# Screening sheets that contain scandium by interlayer binding energy

To identify, among 9 sheets that contain scandium, a crystal with an interlayer binding energy of 0.268 J/m² to within 0.005 J/m², PBE+D3(BJ) calculations in VASP are carried out for one candidate after another. From earlier work, the layer spacing is available for each of the candidates, and is collected in the following table.

\begin{tabular}{lrr}
\hline
candidate & form & layer spacing (Å) \\
\hline
Sc2Te2Se & turned 180°, Te over Se & 10.347 \\
ScSbTe2Se & turned 180°, Se over Sc & 9.947 \\
Sc2CdSe4 & parallel, Se over Se & 13.691 \\
ScGeSbSe4 & turned 180°, Se over Sb & 12.838 \\
ScSbTe3 & turned 180°, Te over Te & 10.870 \\
ScBiTeSe2 & parallel, Te over Sc & 9.783 \\
ScSbTeSe2 & parallel, Te over Sb & 9.821 \\
ScGaS3 & turned 180°, S over a deeper S & 8.957 \\
ScInTe2S & turned 180°, S over a deeper Te & 9.355 \\
\hline
\end{tabular}

Among sheets that contain scandium, a larger layer spacing has generally gone together with a lower interlayer binding energy in earlier results. The search makes use of this.

The first candidate is ScGaS3, whose interlayer binding energy comes out at 0.350 J/m².

To lower the result, a candidate with a larger layer spacing is needed, and ScSbTe3 (10.870 Å) is calculated next, giving 0.265 J/m².

This crystal therefore meets the requirement, and the search is complete.